### Searching crystals that contain scandium for a chosen band gap

Our target is a band gap of 3.351 eV, with a tolerance of 0.200 eV, somewhere among 13 crystals that contain scandium. We calculate the candidates one by one with r2SCAN in GPAW. The geometries used here come from an earlier relaxation with PBE. We already have the mean atomic mass for all candidates, as listed here.

| candidate | structure | mean atomic mass (u) |
|---|---|---|
| ScCu | CsCl type | 54 |
| Sc2AgAu | Heusler | 99 |
| ScAl2GaN4 | P4mm | 28 |
| ScGaO3 | R32 | 33 |
| ScInGe2O7 | C2 | 38 |
| YSc2N3 | P-3m1 | 37 |
| Sc3InC | Pm-3m | 52 |
| ScAlInBiO6 | R3 | 49 |
| ScInN2 | R-3m | 47 |
| YScGa4N6 | Cm | 41 |
| Sc3AlO6 | R3 | 26 |
| YSc2InN4 | Cmmm | 44 |
| ScPO4 | I4_1/amd | 23 |

The search is guided by a trend seen in earlier results for crystals that contain scandium. Those with a higher mean atomic mass mostly have a smaller band gap.

1. First up is ScGaO3, with a result of 4.277 eV.
2. Since the value is too high, we pick YScGa4N6, whose mean atomic mass is higher at 41 u. The calculation gives 3.033 eV.
3. Drawing a straight line through the last two results, we expect the target near a mean atomic mass of 39 u. The closest remaining candidate is ScInGe2O7 at 38 u, which gives 3.354 eV.

This crystal therefore meets the target of 3.351 eV, and the search is complete after three runs.